Biaxial strain in the (100) plane required for a given mean nearest-neighbour distance of CuAuPdSn (Pmm2)

The aim is to find the biaxial strain in the (100) plane at which CuAuPdSn (Pmm2) has a mean nearest-neighbour distance of 2.7335 Å, within 0.0030 Å. The mean nearest-neighbour distance is calculated with r2SCAN in VASP. For this search, runs are limited to -3.6, -2.4, -1.2 and 0 %.

The search starts at -2.4 %, which gives 2.7155 Å.

The current value is too low. Since stretching a crystal usually moves its atoms apart, the next run moves to -1.2 %, which gives 2.7350 Å.

This meets the target of 2.7335 Å within the tolerance, and the search is complete after two runs.

Between the runs, the interpolated setting for exactly 2.7335 Å is about -1.29 %.